A crystal with a set minimum optical phonon frequency among crystals of space group P3m1

Goal: among 11 crystals of space group P3m1, one with a minimum optical phonon frequency of 58 cm⁻¹, within 2 cm⁻¹. Candidates run one by one with PBE in VASP. Volume per atom for each candidate, from earlier calculations:

| candidate | volume per atom (Å³) |
|---|---|
| B3SbP2 | 13.9 |
| Mg2ZnS3 | 22.1 |
| Ge7Sn | 25.4 |
| Al3SbP2 | 23.7 |
| MgHgTe2 | 35.7 |
| Si2Ge3Sn3 | 27.3 |
| CdGeSbN | 22.9 |
| Ga3SbP2 | 23.8 |
| LaInS3 | 28.0 |
| Zn3SeS2 | 21.3 |
| LaAgSO | 22.4 |

Earlier results for crystals of space group P3m1 show that those with a larger volume per atom mostly have a lower minimum optical phonon frequency. This guides the choice.

Run 1 is Si2Ge3Sn3, with minimum optical phonon frequency at 33 cm⁻¹.

That is too low, so the next candidate has a smaller volume per atom: CdGeSbN, with 22.9 Å³. It gives 57 cm⁻¹.

This is the crystal sought, found after two runs.